Here we have 10 sheets that contain chromium, and we want the one whose maximum atomic spin moment is 1.7 μB, give or take 0.1 μB. The maximum atomic spin moment of each candidate gets calculated with PBE in Quantum ESPRESSO 7.5, one after the other.

We can write down the mean nearest-neighbour distance for each candidate, since earlier calculations already give it:

```json
[
  {"candidate": "CrRu2O6", "mean nearest-neighbour distance (Å)": 1.938},
  {"candidate": "TiCrSe3", "mean nearest-neighbour distance (Å)": 2.538},
  {"candidate": "CrI3", "mean nearest-neighbour distance (Å)": 2.738},
  {"candidate": "NbCrS4", "mean nearest-neighbour distance (Å)": 2.357},
  {"candidate": "CrSiTe3", "mean nearest-neighbour distance (Å)": 2.544},
  {"candidate": "CrI2", "mean nearest-neighbour distance (Å)": 2.744},
  {"candidate": "Cr2Si2Te5S", "mean nearest-neighbour distance (Å)": 2.433},
  {"candidate": "CrMoSn2Te6", "mean nearest-neighbour distance (Å)": 2.803},
  {"candidate": "VCr3Br4O4", "mean nearest-neighbour distance (Å)": 2.150},
  {"candidate": "Cr2I5Cl", "mean nearest-neighbour distance (Å)": 2.606}
]
```

So for sheets that contain chromium, earlier results say the mean nearest-neighbour distance and the maximum atomic spin moment mostly rise together. A larger mean nearest-neighbour distance tends to mean a larger maximum atomic spin moment, and we pick on that basis.

The first candidate is CrSiTe3, and it gives 3.1 μB. That is too high, so a crystal with a smaller mean nearest-neighbour distance comes next: VCr3Br4O4, with a mean nearest-neighbour distance of 2.150 Å. It gives 2.5 μB. The value is too high. A crystal with a smaller mean nearest-neighbour distance is taken next, CrRu2O6 (1.938 Å), and gives 1.7 μB. This is the crystal that meets 1.7 μB, and we stop.